Here I determine, with PBE calculations in the unnamed plane-wave code, the share of Ti replaced by Sn at which TiSeS (single layer) has a mean nearest-neighbour distance of 2.473 Å within 0.009 Å. I can give results for 0, 33.3, 66.7 and 100 % only, since these are the settings at which runs are possible.

The run at 100 % comes first and gives 2.657 Å.

At the extreme setting used first, the computed value is too high. The remaining settings lie on a single side, and 33.3 % is taken next. It gives 2.513 Å.

The last two runs, joined by a straight line, point to about 15 %. I take 0 % as the nearest setting and obtain 2.469 Å.

The run at 0 % gives 2.469 Å and meets the target of 2.473 Å, after three runs in all.